This section describes a search for the strain along [001] under uniaxial stress that brings the transverse strain of Ti2WSnS8 (C2/m) to 0.400 %, within a tolerance of 0.040 %. All runs used PBE in GPAW 26.7.0. Runs could be performed only at -2, -1, +1 and +2 %.

The first run, at -1 %, gives 0.196 %. Our value is too low. We know that a crystal that is stretched in one direction usually shrinks across it, so the next setting to try is -2 %, and it yields 0.389 %. This is within the tolerance, so the search is complete.